The search concerned 12 films that contain gallium. An ionisation energy of 7.121 eV, with a tolerance of 0.100 eV, was to be found, and the candidates were calculated one at a time at the PBEsol+D3(BJ) level with SIESTA. Prior to these calculations, the structures were relaxed with PBEsol.

Values of band gap from earlier calculations are collected below for all candidates.

| candidate | crystal structure | film | band gap (eV) |
|---|---|---|---|
| Ga4InSb4P(010) | Cm | 4.3 Å | 1.2 |
| Ga2O3(100) | C2/m | 6.0 Å | 2.2 |
| Ga3As2P(100) | Pmn2_1 | 5.9 Å | 0.2 |
| AlGa2Sb3(100) | Imm2 | 8.7 Å | 0.6 |
| Ga2InSb2P(100) | I-4m2 | 4.3 Å | 0.4 |
| Ga2AsP(11-20) | R3m | 5.9 Å | 0.2 |
| GaIn3N4(010) | Cm | 3.4 Å | 1.4 |
| Al3GaInAs5(100) | Imm2 | 8.1 Å | 0.9 |
| AlGaO3(11-20) | R3c | 7.3 Å | 2.2 |
| GaInP2(100) | Pmn2_1 | 4.0 Å | 1.8 |
| GaIn2P3(100) | I-4m2 | 6.1 Å | 0.4 |
| InGaZnO4(11-20) | R3m | 8.3 Å | 1.5 |

Earlier results for films that contain gallium show that those with a larger band gap mostly have a higher ionisation energy. This is used to guide the choice of candidates. Ga4InSb4P(010) was calculated first, yielding an ionisation energy of 4.858 eV. A result below the target was obtained, so AlGaO3(11-20) was selected, having a larger band gap of 2.2 eV. The calculation gave 7.048 eV. This crystal meets the tolerance and is recorded as the result of the search, which required two runs.